Among 10 crystals that contain oxygen, I searched for one whose density is 5.8 g/cm³ to within 0.2 g/cm³. Each candidate was calculated separately with r2SCAN in the unnamed code. I list the candidates with their mean atomic mass, which was available before the search.

| candidate | structure | mean atomic mass (u) |
|---|---|---|
| KCa2OsO6 | Fm-3m | 41 |
| ScZn3InO6 | R3m | 41 |
| Na6S5O | P31m | 26 |
| TaVO5 | P2_1/m | 45 |
| MgSc2GeO6 | P2_1/c | 28 |
| HfTa3O8 | Pmmm | 71 |
| CuCrO2 | C2/m | 37 |
| Sc2B2S5O | C2 | 29 |
| TaNb2WO8 | P-1 | 57 |
| Si3CO8 | C2 | 19 |

I guide the choice by a trend seen in earlier results for crystals that contain oxygen: those with a higher mean atomic mass mostly have a higher density.

My first calculation was for KCa2OsO6. It gave 4.6 g/cm³. The result is below the target. Next came TaVO5, with a higher mean atomic mass of 45 u, which gave 5.7 g/cm³. This crystal is the one I was looking for.